Which of these 11 crystals of space group R3m has a density of states near the Fermi level of 0.352 states/eV per atom, to within 0.008 states/eV per atom? We find out by calculating candidates one after another with optB86b-vdW in VASP 6.6.1. We did not relax the structures in this step. That had already been done with PBE.

The mean atomic mass of each candidate is already known and is listed below.

| candidate | mean atomic mass (u) |
|---|---|
| Nb4WCN4 | 62.4 |
| Zr4HfCN4 | 61.1 |
| Nb4CrCN4 | 49.2 |
| HfAlWC | 100.3 |
| TiNb4CN4 | 48.8 |
| CaSiGe | 46.9 |
| Nb4MoCN4 | 53.6 |
| ZnCoTeO | 67.0 |
| TiNbCN | 41.7 |
| TiW2Si2C5 | 53.2 |
| Y2Ni3PCl | 60.0 |

Within crystals of space group R3m, the density of states near the Fermi level is mostly higher when the mean atomic mass is higher, based on earlier results. We lean on that here. We start with Nb4CrCN4. Its density of states near the Fermi level is 0.435 states/eV per atom. That is too high, so we move to a crystal with a lower mean atomic mass: TiNbCN, at 41.7 u. It gives 0.357 states/eV per atom. The search is done, since this crystal is the match. Total: two runs.